We seek, among 11 crystals that contain titanium, a crystal whose formation energy equals −1.3807 eV/atom to within 0.1000 eV/atom, calculating the formation energy of each candidate in turn with SevenNet 0.13.0 using SevenNet-0.

For all candidates the mean atomic mass is available in advance, as the following table shows.

```
candidate   structure  mean atomic mass (u)
Ti6C5N          P-3m1                 30.11
TiV2W         Heusler                 83.40
ZrTiSi2O8       I-4m2                 26.94
ZrTiPb2O6        Imm2                 64.95
Ti3Nb          I4/mmm                 59.13
LaTiFe4Si4       C2/m                 52.25
ZrTiSn2O6      P4/mmm                 47.25
TiNbO4          P-4m2                 34.13
LiTi2InO6          R3                 31.35
TiNi2Pt       Heusler                 90.08
Ti2MoGe2       P4/mbm                 67.39
```

Among crystals that contain titanium, earlier results indicate that a higher mean atomic mass mostly goes together with a higher formation energy, which served as a guide in selecting the next candidate.

Beginning with Ti3Nb, one obtains a formation energy of 0.0282 eV/atom. Because the last value is too high, Ti6C5N is chosen next for its lower mean atomic mass of 30.11 u, yielding −1.0844 eV/atom. As the result exceeds the target, the search turns to a crystal with a lower mean atomic mass, namely ZrTiSi2O8 (26.94 u), and obtains −2.9362 eV/atom. After three runs, the search ends without a match. Both the accumulated results and the selection rule point to a mean atomic mass between 26.94 u and 30.11 u for the sought crystal, but no remaining candidate lies in this range, and the nearest result, −1.0844 eV/atom, belongs to Ti6C5N.